## Setting biaxial strain in the (0001) plane to reach a given band gap in Al2AsP (P3m1)

Task: find the biaxial strain in the (0001) plane at which the band gap of Al2AsP (P3m1) reaches 1.12 eV, within 0.02 eV. Calculations with LDA in Elk. Crystal structures were relaxed with PBE before these calculations. Runs are available only at 0, +1.2, +2.4 and +3.6 %.

At 0 %: 1.60 eV.

Result of the first run is above the target. That run already sat at the limit of the range, so the search can only move one way. +2.4 % gives 1.38 eV.

The last step helped but did not reach the target, so +3.6 % is next. It gives 1.11 eV.

The result is close enough to 1.12 eV. Search ends.